# Screening crystals that contain oxygen for a chosen Debye temperature

The task is to find which of 14 crystals that contain oxygen has a Debye temperature of 641 K, within 20 K. The Debye temperature is calculated one candidate at a time with PBE in Quantum ESPRESSO. For each candidate, the mean atomic mass is already known, as listed below.

```
candidate            mean atomic mass (u)
Ba2NbAlO6 (Fm-3m)                    49.1
LaOF (half-Heusler)                  58.0
ZnCdO2 (P4/mmm)                      52.4
Ba3CdO4 (Pm-3m)                      73.5
Al6Cd4SO12 (I-43m)                   36.3
MgGeO3 (R32)                         29.0
TiSnO4 (P-42_1m)                     38.4
LiInO2 (P-6m2)                       38.4
MgSiO3 (C2/m)                        20.1
MgSiO3 (R3c)                         20.1
BaSrSeO (P4/mmm)                     80.0
Cd4SiSnO8 (F-43m)                    51.7
LiScO2 (P-6m2)                       21.0
NaAlO2 (R-3m)                        20.5
```

A helpful pattern from earlier work on crystals that contain oxygen is that those with a higher mean atomic mass mostly have a lower Debye temperature. We can use that to decide which candidate to try.

For the first run I took TiSnO4, and the result is 604 K. Since the value falls short, the next candidate is Al6Cd4SO12, whose mean atomic mass of 36.3 u is lower. The result is 394 K. Against expectation, the result for Al6Cd4SO12 is further from the target. The mean atomic mass is evidently not the whole story, so the search continues. Since the value falls short, the next candidate is MgSiO3 (C2/m), whose mean atomic mass of 20.1 u is lower. The result is 651 K. This crystal is the answer, since its result is within the tolerance of the target.